Among 14 crystals of the CsCl type, is there one whose elastic constant C12 comes to 108 GPa, within 4 GPa? The elastic constant C12 of each candidate is worked out in turn, using PET-OMAD-S in UPET. Here are the candidates alongside their mean nearest-neighbour distance, as found in earlier calculations.

| candidate | mean nearest-neighbour distance (Å) |
|---|---|
| TiMo | 2.71 |
| ScAg | 2.93 |
| CdAg | 2.86 |
| TiFe | 2.53 |
| MgRh | 2.67 |
| LiAg | 2.69 |
| MgTl | 3.13 |
| TlHg | 3.25 |
| CsI | 3.90 |
| YTl | 3.23 |
| TiRe | 2.67 |
| MgHg | 2.97 |
| LuZn | 2.97 |
| MgSc | 3.08 |

For crystals of the CsCl type, past results indicate that the mean nearest-neighbour distance and the elastic constant C12 tend to move in opposite directions. A larger mean nearest-neighbour distance therefore points to a lower elastic constant C12, which informs the next choice.

The search opens with MgHg, and the result is 47 GPa. Too low, so we turn to a smaller mean nearest-neighbour distance, choosing TiFe (2.53 Å), which gives 108 GPa. That settles it: this is the crystal that meets the target of 108 GPa.